We want to find the pressure at which the lattice parameter a of Sc2GaIn2N5 (R3m) comes to 3.182 Å, to within 0.005 Å, and use PET-OMat-S calculations in UPET for this purpose. Runs exist for 0, 5, 10 and 20 GPa and for no other settings, so the question has to be answered on this grid.

Our first run is at 20 GPa. It gives 3.143 Å. Our current result is too low. We know from physics that pressure usually shortens the lattice parameters. This points to 5 GPa as the next setting, and the calculation gives 3.208 Å.

The linear estimate from the last two runs is about 11.0 GPa. The nearest available setting is 10 GPa, and there the value is 3.184 Å. With this value inside the tolerance, the search is complete after three runs.

The following table summarises the runs made, keeping the order in which they were done.

```
pressure (GPa)  a (Å)
20              3.143
5               3.208
10              3.184
```